Using PBEsol in VASP 6.6.1, we calculate the work function of 12 films that contain antimony one at a time until one reaches 4.118 eV, within 0.040 eV.

For each candidate, the table below lists the mean nearest-neighbour distance obtained in earlier calculations.

```
candidate,crystal structure,film,mean nearest-neighbour distance (Å)
CoSbS(100),Pmn2_1,7.2 Å,2.2133
SrHfBiSb(11-20),R3m,6.4 Å,2.9651
GaBSbN(11-20),P3m1,8.6 Å,1.7916
YPtSb(110),half-Heusler,11.5 Å,2.7529
Ni3Sn2Sb2(001),C2/m,15.4 Å,2.5557
PdPtSnSb(11-20),P3m1,4.1 Å,2.6237
Ca4Sb2Se(11-20),P-6m2,9.9 Å,2.8940
MgAgSb(110),half-Heusler,6.9 Å,2.7394
GaIn2Sb2As(010),Imm2,6.6 Å,2.6609
OsSbSe(001),P2_1/c,5.9 Å,2.4454
MnPtSb(110),half-Heusler,4.3 Å,2.5390
MnNi2Sb(110),Heusler,8.4 Å,2.4967
```

Among films that contain antimony, a larger mean nearest-neighbour distance has mostly gone together with a smaller work function in earlier results, and the search makes use of this.

1. The first candidate is Ca4Sb2Se(11-20), and its work function comes out as 2.256 eV.
2. This is too low, so a crystal with a smaller mean nearest-neighbour distance is chosen next: CoSbS(100), with a mean nearest-neighbour distance of 2.2133 Å. It gives 4.837 eV.
3. Drawing a straight line through the two most recent results, the target corresponds to a mean nearest-neighbour distance of roughly 2.4029 Å. Of the candidates left, OsSbSe(001) (2.4454 Å) is nearest, and its result is 4.654 eV.
4. As the value is too high, the next candidate should have a larger mean nearest-neighbour distance. For GaIn2Sb2As(010), with 2.6609 Å, the calculation gives 4.640 eV.
5. This is too high, so a crystal with a larger mean nearest-neighbour distance is chosen next: YPtSb(110), with a mean nearest-neighbour distance of 2.7529 Å. It gives 3.674 eV.
6. A straight line through the last two results puts the target at a mean nearest-neighbour distance of about 2.7106 Å. Among the remaining candidates, MgAgSb(110) comes nearest, at 2.7394 Å, and it gives 4.374 eV.

After six runs, the search closes without finding the crystal it was looking for. Judging from the results and the guiding rule, that crystal should have a mean nearest-neighbour distance somewhere between 2.7394 Å and 2.7529 Å, yet no remaining candidate lies in this interval. The nearest value obtained was 4.374 eV, for MgAgSb(110).